The target was a shear modulus of 16.6 GPa for CdSe (wurtzite), within 0.7 GPa, reached by varying the share of Cd replaced by Zn. The calculations used PET-OMAD-S in UPET 0.3.1. Runs were possible only at 0, 25, 50, 75 and 100 %.

Run 1 was made at 0 % and gave 14.2 GPa. An initial value below the target, obtained at the limit of the range, left settings on only one side to try. Next was 50 %: 19.8 GPa. A straight line through the two latest runs gave about 21 % for the target, so the next run was at 25 %, the closest available. It gave 16.5 GPa. The tolerance was met at this point, and the search for 16.6 GPa was complete.

For reference, each run is listed below in order of execution.

```
share replaced (%)  shear modulus (GPa)
0                                  14.2
50                                 19.8
25                                 16.5
```